# LiTaO3 (R-3c) and the biaxial strain in the (0001) plane needed for a target band gap

This search asks which biaxial strain in the (0001) plane gives LiTaO3 (R-3c) a band gap of 3.15 eV, to within 0.01 eV. Each step is a PBEsol calculation in CP2K 2026.2. We take the structures as relaxed with r2SCAN and do not relax them again. We can compute the crystal only at 0, +1.5, +3 and +4.5 %.

At 0 %, the calculation returns 3.27 eV. The search starts at an extreme setting, and the value there is too high. That leaves only one direction to go. Setting +1.5 % comes next and yields 3.22 eV. Fitting a straight line to the last two runs, we expect the target at about +3.6 %. The run at +3 %, the nearest setting, returns 3.15 eV. The value falls inside the tolerance around the target, which ends the search after three runs.